Using PBEsol in SIESTA, I went through 10 crystals of space group P2 one at a time to find one with a density of 6.307 g/cm³, allowing 0.200 g/cm³. The table below gives the known mean atomic mass of each candidate.

```
candidate	mean atomic mass (u)
YScNb2O8	37.31
ZrTaNbSi6	59.29
InAu9Sn2	177.08
Hf2TiMoO8	52.40
LaLuTaNbO8	59.64
InAg9Sn2	110.26
InCu9Sn2	77.01
SiGe2SnO8	35.00
ZnCdW2O8	56.12
YScTaNbO8	44.64
```

Earlier results for crystals of space group P2 showed that those with a higher mean atomic mass mostly had a higher density, so I used that to guide the choice. First I calculated InCu9Sn2. Its density was 9.105 g/cm³. The result was above the target, so the next candidate needed a lower mean atomic mass. I chose SiGe2SnO8 (35.00 u), which gave 6.007 g/cm³. A straight line through the last two results put the target at a mean atomic mass of about 39.07 u. Of the crystals left, YScNb2O8 came nearest (37.31 u), and it gave 5.395 g/cm³. The step to YScNb2O8 led away from the target, against expectation, so the mean atomic mass did not tell the whole story. The search continued. Since the value was too low, I went for Hf2TiMoO8, with a higher mean atomic mass of 52.40 u. It came out at 6.740 g/cm³. A linear estimate from the previous two results put the target at a mean atomic mass near 47.54 u. Next was YScTaNbO8, whose mean atomic mass of 44.64 u was the closest left, and it came out at 6.321 g/cm³. That was within the tolerance of the target, so this crystal was the one I was looking for.